### A target volume per atom among crystals that contain vanadium

The task is to find, among 9 crystals that contain vanadium, one with a volume per atom of 12.300 Å³, give or take 0.100 Å³. Each candidate is calculated in turn with PET-MAD-S 1.6+D3(BJ) in UPET. Before any calculation, the mean atomic mass of every candidate is at hand:

```json
[
  {"candidate": "V2AlBiO8", "structure": "P-1", "mean atomic mass (u)": 39},
  {"candidate": "Ca2ScVO6", "structure": "I4/m", "mean atomic mass (u)": 27},
  {"candidate": "NbVO5", "structure": "Pmn2_1", "mean atomic mass (u)": 32},
  {"candidate": "V3Al3N8", "structure": "R-3m", "mean atomic mass (u)": 25},
  {"candidate": "VAgO3", "structure": "Fd-3m", "mean atomic mass (u)": 41},
  {"candidate": "TaVO5", "structure": "Pm", "mean atomic mass (u)": 45},
  {"candidate": "V2CuHO6", "structure": "R3", "mean atomic mass (u)": 26},
  {"candidate": "TaNb2VO10", "structure": "P1", "mean atomic mass (u)": 41},
  {"candidate": "MgV2O6", "structure": "Fm-3m", "mean atomic mass (u)": 25}
]
```

Past calculations on crystals that contain vanadium point to a trend. A higher mean atomic mass mostly comes with a larger volume per atom. This guides the choice of candidates.

First up is V2AlBiO8, with a result of 11.168 Å³. The result falls short. We turn to a crystal with a higher mean atomic mass: TaVO5, at 45 u. Its result is 12.343 Å³. This crystal matches 12.300 Å³ closely enough. The search is over.